## Pb10SeS9 (C2/m): finding the strain along [001] under uniaxial stress that gives a chosen volume per atom

The question is which strain along [001] under uniaxial stress gives Pb10SeS9 (C2/m) a volume per atom of 27.23 Å³, to within 0.02 Å³. I answered it with r2SCAN calculations in VASP. Runs are only available at 0, +1.5, +3 and +4.5 %.

At 0 % the result is 26.93 Å³. So far the result is too low. Because stretching a crystal usually gives it more volume, the setting moves to +1.5 %, which gives 27.08 Å³.

Drawing a straight line through the last two results gives about +3.0 %. At +3 %, the closest setting, the result is 27.23 Å³. Close enough to 27.23 Å³, so that ends the search after three runs.